**Reaching a set maximum atomic spin moment in Al2CoNi (P4/mmm) by varying the biaxial strain in the (110) plane**

Which biaxial strain in the (110) plane puts the maximum atomic spin moment of Al2CoNi (P4/mmm) at 0.394 μB, within 0.030 μB? Calculations with PBE in Quantum ESPRESSO settle it. Runs are only available at -3.6, -2.4, -1.2 and 0 %.

A first run at -3.6 % gives 0.000 μB.

Since the starting run used an extreme setting and fell short, everything left lies on one side of it. -1.2 % is next and gives 0.403 μB.

That is close enough, so the search stops after two runs.